Our question: at what biaxial strain in the (0001) plane does the volume per atom of Ga2PN (P3m1) reach 15.9 Å³, within 0.1 Å³? We answer it with PBE calculations in ABINIT. We can only run the calculation at a fixed set of settings. These are -1, 0, +1 and +2 %.

We start at 0 %. The result is 16.1 Å³. Physics tells us that stretching a crystal usually gives it more volume. The value is too high, so we step to -1 %. The result is 15.9 Å³. This is close enough to the target of 15.9 Å³. We stop here.